The biaxial strain in its plane giving a minimum direct gap of 1.22 eV ± 0.01 eV for ZrHf2TiBr4N4 (single layer) is sought. Runs are made with LDA in GPAW with local orbitals. Prior to these calculations, all structures had been relaxed with r2SCAN. No settings other than 0, +0.75, +1.5 and +2.25 % can be run.

A first run at 0 % gives 1.26 eV.

With the first value too high and the first setting already at the edge of the range, all remaining candidates lie on one side. The run at +0.75 % followed, giving 1.22 eV. This falls within the tolerance, so no further settings were tried.